The pressure at which the density of NaInB2C2 (P-3m1) reaches 4.81 g/cm³, within 0.01 g/cm³, was sought by calculations at the PBEsol level with GPAW 26.7.0. Only the settings 0, 1.5, 3 and 6 GPa can be used for the runs.

The starting point was 0 GPa, for which 4.69 g/cm³ was found. A value that is too low has been obtained up to this point. Since pressure raises the density, the setting 3 GPa is selected next, and the result is 4.81 g/cm³. This lies within the tolerance, and the search is ended.